Reaching a chosen mean nearest-neighbour distance in HfSiO4 (P-42_1m) by adjusting pressure

Our aim is to tune the pressure until the mean nearest-neighbour distance of HfSiO4 (P-42_1m) equals 1.8363 Å within 0.0009 Å, with every step computed using PBEsol in GPAW 26.7.0. For this question we are restricted to runs at 0, 2.5, 5 and 10 GPa.

The first run, at 0 GPa, gives 1.8416 Å. The result up to this point is too high. It is known that pressure usually brings the atoms closer together, so the setting has to be shifted accordingly, and with 2.5 GPa the calculation gives 1.8367 Å. This lies within the tolerance of the target, so the search ends here.